At which strain along [0001] under uniaxial stress does the density of states near the Fermi level of VSn2 (P6_422) reach 0.653 states/eV per atom, within 0.004 states/eV per atom? Answered by PBE calculations in VASP. All structures had been relaxed with PBEsol before these calculations. Only 0, +1.2, +2.4 and +3.6 % are available as settings.

First run at 0 %: 0.692 states/eV per atom.

Value too high at the extreme setting of the first run. That leaves settings on one side only. Next: +1.2 %, giving 0.655 states/eV per atom.

That meets the target of 0.653 states/eV per atom within tolerance after two runs. Search complete.